Candidates for a given lattice parameter a among crystals of space group P6_3/mmc that contain fluorine

Among 12 crystals of space group P6_3/mmc that contain fluorine, a crystal with a lattice parameter a of 6.13 Å, within 0.01 Å, is sought. Candidates are calculated one after the other with PBE+U in VASP. The following table gives the mean atomic mass, already known, for each candidate.

| candidate | mean atomic mass (u) |
|---|---|
| K3MnZn2F9 | 32 |
| Cs2KCo2F9 | 42 |
| Cs3MnZn2F9 | 50 |
| Rb3MnZn2F9 | 41 |
| RbK2Ni3F9 | 34 |
| Cs3Zn2CoF9 | 51 |
| CsNiF3 | 50 |
| Cs3Mg2NiF9 | 45 |
| K3Cr2F9 | 28 |
| Cs2RbNi3F9 | 47 |
| Cs3FeCo2F9 | 50 |
| Cs2RbNi2F9 | 46 |

Earlier results for crystals of space group P6_3/mmc that contain fluorine show that those with a higher mean atomic mass mostly have a larger lattice parameter a. This trend is used to guide the choice of candidates.

A first calculation was made for Cs3FeCo2F9, giving 6.24 Å.

That is too high, so the next candidate should have a lower mean atomic mass: Cs3Mg2NiF9, with a mean atomic mass of 45 u. It gives 6.13 Å.

The target of 6.13 Å is met by this crystal, so the search is ended here.